# Candidate search for a given effective hole mass among crystals that contain nitrogen

Search among 10 crystals that contain nitrogen for an effective hole mass of 0.35 mₑ, within 0.03 mₑ. Method: PBE in SIESTA, one candidate per run. Geometry relaxation was done separately, with PBEsol. The table below lists the minimum direct gap of every candidate, taken from earlier calculations.

| candidate | structure | minimum direct gap (eV) |
|---|---|---|
| AlGa5N6 | Cm | 2.365 |
| YScGaN3 | Cm | 0.834 |
| Y4Sc3InN8 | P2/m | 0.375 |
| Sc3InN4 | C2/m | 1.440 |
| ZnCdC4S4N4 | I-4 | 3.875 |
| ScAl4BN6 | P3m1 | 2.440 |
| Sc2AlInN4 | R-3m | 2.115 |
| HfSi5N8 | Pm | 3.042 |
| Sc4GaN5 | C2/m | 1.276 |
| YSc2AlN4 | I-4m2 | 0.368 |

Earlier results for crystals that contain nitrogen show that those with a larger minimum direct gap mostly have a larger effective hole mass. This guides the choice of candidates.

The search begins with ScAl4BN6, which gives 1.11 mₑ.

Above target. Sc3InN4, whose minimum direct gap is smaller at 1.440 eV, gives 0.58 mₑ.

Linear estimate: target at minimum direct gap ≈ 1.006 eV. The closest remaining candidate, YScGaN3 at 0.834 eV, gives 0.37 mₑ.

This crystal is the one sought. Search complete.